## Finding the share of Os replaced by Ru that gives TiOs (CsCl type) the wanted volume per atom

The goal is a volume per atom of 14.259 Å³ for TiOs (CsCl type), within 0.010 Å³. We change the share of Os replaced by Ru and calculate the volume per atom with PET-OMAD-S, using UPET 0.3.1. Pick the setting from this list: 0, 33.3, 66.7 and 100 %. Other values cannot be run.

The search starts at 0 %, with a result of 14.336 Å³. The first run used the setting at one end of the range, and its value is too high. Only settings on one side are left. The next run uses 66.7 %. It gives 14.187 Å³. From the last two runs, a straight line points to about 34 %. We use 33.3 %, the nearest available setting. The result is 14.265 Å³. The result is within the tolerance. The search is done.